## An ionisation energy to order: picking from films that contain zinc

Among 11 films that contain zinc, we look for one whose ionisation energy is 6.335 eV, give or take 0.100 eV, using HSE06 in VASP to calculate one candidate after another. These calculations start from structures that had already been relaxed with PBE.

Each candidate's band gap has been calculated before. The values are as follows.

```
candidate           crystal structure                     film  band gap (eV)
ZnAlInS4(11-20)                   R3m                    7.9 Å           2.46
CdZnS2(10-10)                  P6_3mc                   10.4 Å           2.21
ZnSe2(110)                       Pa-3                    4.5 Å           2.02
ZnSe(110)                 zinc blende                   16.2 Å           2.61
K4ZnP2(11-20)                    R-3m                    8.5 Å           0.79
Zn3Te2S(100)                    I-4m2                    4.2 Å           2.75
Mg2ZnO3(001)                     Immm                    4.5 Å           1.73
Zn4CdTe2S3(11-20)                 R3m                    8.3 Å           2.56
Ca2Zn3SnSb4(10-11)                  –  14 Å, Sn at the surface           0.93
ZnBe3Te2S2(11-20)                 R3m                    3.8 Å           4.07
ZnHgSeS(11-20)                   P3m1                    4.1 Å           2.99
```

A pattern from earlier results for films that contain zinc helps here: those whose band gap is larger mostly have an ionisation energy that is higher. The search starts with ZnBe3Te2S2(11-20), whose ionisation energy turns out to be 6.559 eV. Since the result is too high, the search turns to ZnHgSeS(11-20), whose band gap is smaller at 2.99 eV. Its result is 6.615 eV. Here the rule of thumb fails: ZnHgSeS(11-20) takes the result away from the target. Clearly the band gap is not the whole story, and the search goes on. Since the result is too high, the search turns to ZnSe(110), whose band gap is smaller at 2.61 eV. Its result is 6.330 eV. That is close enough to the target to end the search, after three runs, with this crystal.